Here we look for a share of K replaced by Rb that brings the volume per atom of KNbO3 (R3m) to 13.72 Å³. The tolerance is 0.03 Å³. The runs use SevenNet-0+D3(BJ) in SevenNet. Pick from 0, 33.3, 66.7 and 100 %. Those are the only settings we can run.

We start at 100 %. The result is 13.90 Å³. The first run sat at one end of the settings, and the value was too high. There is nowhere to go but the other way. So the next run uses 33.3 %, which gives 13.52 Å³. A straight line through the last two runs reaches the target at about 68 %. The nearest available setting is 66.7 %. It gives 13.71 Å³. This is close enough to the target of 13.72 Å³, and we stop after three runs.